**Screening indium-doped crystals that contain sulfur by their substitution energy**

The task is to find, among 11 indium-doped crystals that contain sulfur, a crystal whose substitution energy is 0.7 eV, allowing a deviation of 0.1 eV. We calculate the candidates one after another with PET-MAD-S 1.6 in UPET. For each candidate, the distance to the site's neighbours is known from earlier calculations and is shown below.

```
candidate,crystal structure,defect,mean distance to neighbours (Å)
Mg2Zn4Te3S3,Cm,"In-doped, cell of 36 atoms",2.6777
ZnCd3S4,P-43m,"In-doped, cell of 32 atoms",2.4999
Cu2ZnSnS4,I-4,"In-doped, cell of 32 atoms",2.4684
Cd2Hg2SeS3,R3m,"In-doped, cell of 32 atoms",2.5454
CuAgHgSnS4,I-4,"In-doped, cell of 32 atoms",2.4762
Mg2Zn2SiGeS8,C2/m,"In-doped, cell of 28 atoms",2.5867
BaAu2SnS4,C222_1,"In-doped, cell of 32 atoms",2.4920
Ni3Pb2S2,R-3m,"In-doped, cell of 28 atoms",2.8264
CdPbS2,R-3m,"In-doped, cell of 28 atoms",2.7301
CdPbSeS,R3m,"In-doped, cell of 28 atoms",2.7537
Pb5TeSeS3,R3m,"In-doped, cell of 40 atoms",2.7479
```

Earlier results for indium-doped crystals that contain sulfur show that those with a larger distance to the site's neighbours mostly have a higher substitution energy. We use this trend to guide our choice.

We begin with In-doped Cu2ZnSnS4. Its substitution energy comes out as -0.7 eV.

The result lies below the target. We therefore turn to In-doped CdPbSeS, which has a larger distance to the site's neighbours of 2.7537 Å, and obtain 0.6 eV.

Since the value lies within the tolerance, this is the crystal we set out to find. In total the search required two runs.